Among 9 crystals of space group P4/mmm, we look for one with a maximum zone-centre phonon frequency without LO shift of 892.40 cm⁻¹ ± 20.00 cm⁻¹. Candidates are calculated one by one with r2SCAN+rVV10 in the unnamed plane-wave code. The table lists the bulk modulus of each candidate, taken from earlier calculations.

```
candidate  bulk modulus (GPa)
CaPd5Se                 127.3
BaZn4Si3                 75.4
HfAl2PbO6               220.3
ScPb2SbO6               164.9
HfAl2SnO6               219.3
Mg2ZrTiO6               185.0
SrHfAl2O6               220.2
MgHfAl2O6               224.9
CaHfAl2O6               224.0
```

Earlier calculations on crystals of space group P4/mmm show bulk moduli and maximum zone-centre phonon frequencies without LO shift rising mostly together: a higher bulk modulus tends to come with a higher maximum zone-centre phonon frequency without LO shift. The search relies on this.

1. The first candidate is SrHfAl2O6, with a maximum zone-centre phonon frequency without LO shift of 870.63 cm⁻¹.
2. The last result is below the target, so MgHfAl2O6 follows, whose bulk modulus of 224.9 GPa is higher. It yields 895.99 cm⁻¹.

With this result, the crystal fits the target of 892.40 cm⁻¹, and no further candidates are needed. The search took two runs.